Goal: an effective hole mass of 0.97 mₑ for Si3N4 (P6_3/m), within 0.01 mₑ, set by biaxial strain in the (0001) plane. All runs are PBEsol calculations in VASP 6.6.1. The available settings are limited to -1, -0.5, 0, +0.5 and +1 %. No other values can be run.

At 0 %, the result is 1.02 mₑ. The value is above target. To find the direction, the next run is at -1 %: 0.97 mₑ. With this result inside the tolerance, the search ends. It took two runs.